## Finding a crystal with a chosen refractive index among crystals of space group R-3

The task is to find, among 12 crystals of space group R-3, a crystal whose refractive index is 2.04 within 0.03. The calculations use PBE in VASP 6.6.1. They are done one candidate at a time.

The band gap of every candidate is known from earlier calculations. Here they are.

```
candidate  band gap (eV)
Li2NbBiO6            1.3
K2SnH6O6             3.6
MgTiO3               3.6
La2MoO6              2.4
MgSiO3               5.8
Li6MoO6              2.5
Li2WGeO6             2.6
TaSn2BiO6            2.0
NaSbO3               2.6
Al2O3                5.6
LiSbO3               2.8
Li8TiO6              3.3
```

Among crystals of space group R-3, a larger band gap mostly goes with a lower refractive index. Earlier results show this. It guides which candidate to try next. Starting with Li2NbBiO6, we obtain 2.64. The result is too high. K2SnH6O6 has a larger band gap, namely 3.6 eV. It comes out at 1.65. The linear estimate from the last two results is a band gap of about 2.7 eV. Among the remaining candidates, LiSbO3 is nearest, with 2.8 eV. The result is 1.89. Linear estimate from the last two results: band gap about 2.3 eV. Closest remaining candidate La2MoO6 (2.4 eV) gives 2.05. This is the crystal we wanted. No further candidates are needed.